One candidate at a time, SevenNet-l3i5 runs in SevenNet look for a crystal among 12 crystals that contain chromium with a Debye temperature of 413.45 K, within 5.00 K. Earlier calculations give the volume per atom of each candidate:

```
candidate          volume per atom (Å³)
CrMo3C2N2 (P-6m2)                  9.89
Hf2CrN3 (P-3m1)                   10.65
CrPd3Rh5 (Imm2)                   14.49
NbCrWN3 (R32)                     10.01
MnCrS2 (P4/mmm)                   16.15
HfTiCrN3 (P3m1)                   10.02
Zr2HfCrN4 (R3m)                   11.29
CrAlMo (I4mm)                     13.95
TiCrAsC (R3m)                     12.24
ZrCrSb2 (P-3m1)                   22.71
NbCrC (P3m1)                      12.29
HfTiCr2N2 (Pm)                    11.59
```

The choice is guided by earlier results for crystals that contain chromium: a larger volume per atom has mostly come with a lower Debye temperature.

First up is TiCrAsC, at 458.18 K. This is too high. The next candidate should have a larger volume per atom. CrPd3Rh5, at 14.49 Å³, gives 326.87 K. A straight line through the last two results puts the target at a volume per atom of about 13.01 Å³. Of those left, NbCrC comes nearest (12.29 Å³) and gives 391.49 K. Search closed without a match. The results so far and the search rule place the wanted crystal at a volume per atom between 12.24 Å³ and 12.29 Å³, but none of the untried candidates falls in that range. The closest result was that of NbCrC, at 391.49 K.